The target is a Grüneisen parameter of 1.294 ± 0.030. Among 14 crystals that contain lithium, candidates are calculated one by one using PET-OMAD-S (UPET). Previously calculated bulk moduli for all candidates are as follows.

```
candidate      structure  bulk modulus (GPa)
NaLiSe            P4/nmm                  31
Li3N            P6_3/mmc                  70
Ba3SrLi4P4          C2/m                  39
Li2AlGaTe4           I-4                  28
LiHg           CsCl type                  38
Na5Li3Te4          P-43m                  21
LiGaTe2            I-42d                  28
LiCu3         Cu3Au type                 105
Li3In2              R-3m                  33
LiInGe      half-Heusler                  46
Li3Sb              Fm-3m                  33
LiIn2Rh          Heusler                  98
Li4Zn4PN3          P-43m                 101
Li8Se3S            Pm-3m                  34
```

Earlier results for crystals that contain lithium show that a higher bulk modulus mostly accompanies a larger Grüneisen parameter. This trend guides the choice of candidates.

1. The first calculation, for LiInGe, yields 1.483.
2. This is above the target, so the next candidate has a lower bulk modulus: Li2AlGaTe4, with a bulk modulus of 28 GPa. It gives 0.914.
3. The last two points, taken as linear, give a bulk modulus of about 40 GPa for the target. The nearest remaining candidate, Ba3SrLi4P4 with 39 GPa, gives 1.307.

With this result, the crystal matching the target of 1.294 is found.